At what biaxial strain in the (001) plane does Al6As5P (Pm) reach a density of 3.867 g/cm³, within 0.010 g/cm³? Calculations with GFN1-xTB in tblite can answer that, as follows. The set of settings is fixed at -4.5, -3, -1.5 and 0 %, and runs outside that set are not possible.

At -1.5 % the result is 3.711 g/cm³.
The value so far is too low. Since stretching a crystal usually lowers its density, the next setting to try is -3 %, which gives 3.787 g/cm³.
A linear estimate based on the last two runs suggests -4.6 %. The closest setting is -4.5 %, and the calculation there gives 3.867 g/cm³.
That is within tolerance of the target, so the search stops here.